We want a crystal with a maximum zone-centre phonon frequency without LO shift of 1153.8 cm⁻¹, within 50.0 cm⁻¹, from a list of 13 crystals that contain nitrogen. Method: PBEsol, program: VASP 6.6.1, one candidate per run. Here is the mean atomic mass for every candidate, known before the search:

| candidate | structure | mean atomic mass (u) |
|---|---|---|
| AgSnN | P6_3mc | 80.20 |
| TaCr3CN3 | P3m1 | 48.87 |
| Al2InN3 | P3m1 | 35.13 |
| AlGa2N3 | P6_3mc | 34.74 |
| P3N5 | Imm2 | 20.37 |
| GaIn2SbN2 | Imm2 | 74.86 |
| TaNb3As2N2 | Pmm2 | 79.69 |
| Zr2Hf2CN3 | P3m1 | 74.18 |
| Sr2BN2Cl | R-3m | 41.59 |
| Hf2AgN3 | R-3m | 84.48 |
| LiN3 | R-3m | 12.24 |
| CaNbNO2 | P4mm | 35.80 |
| ZrHfN2 | C2/m | 74.43 |

Earlier results for crystals that contain nitrogen show that those with a higher mean atomic mass mostly have a lower maximum zone-centre phonon frequency without LO shift, which helps pick the next candidate.

AgSnN goes first and gives 456.6 cm⁻¹. Below target. Next is TaCr3CN3, with a lower mean atomic mass (48.87 u). Result: 750.8 cm⁻¹. That falls short. Trying a lower mean atomic mass with AlGa2N3 (34.74 u) gives 801.4 cm⁻¹. Too low, so we chose P3N5, with a lower mean atomic mass of 20.37 u. It gives 1164.5 cm⁻¹. This is the crystal we were looking for, found after four runs.